**The density across crystals that contain sulfur and the search for a match**

The question here is which of 10 crystals that contain sulfur has a density of 4.59 g/cm³ to within 0.10 g/cm³. We calculate the density candidate by candidate with MACE-MPA-0, using MACE 0.3.16. The mean atomic mass of each candidate is already available, as the following table shows.

```
candidate,mean atomic mass (u)
RbLuSO (R3m),77.1
CdHg2S3 (P3m1),101.6
BaSrGe2S6 (P-6m2),56.3
Pb4Te2SeS (P3m1),149.4
Zr5Se3S (Cm),80.6
Y2S3 (Pbcn),54.8
KLiTa2S6 (Cmmm),60.0
IrS2 (rutile),85.4
Mg3Sn3Se2S4 (P2/c),59.6
GdSeS (P4/nmm),89.4
```

Among crystals that contain sulfur, a higher mean atomic mass has mostly gone together with a higher density in earlier results. This trend guides which candidate we try next.

1. The first candidate is CdHg2S3, with a density of 6.28 g/cm³.
2. The value lies above the target, so we move to KLiTa2S6, whose lower mean atomic mass of 60.0 u should help. It gives 4.58 g/cm³.

The result falls within the tolerance, so this is the crystal the search was after.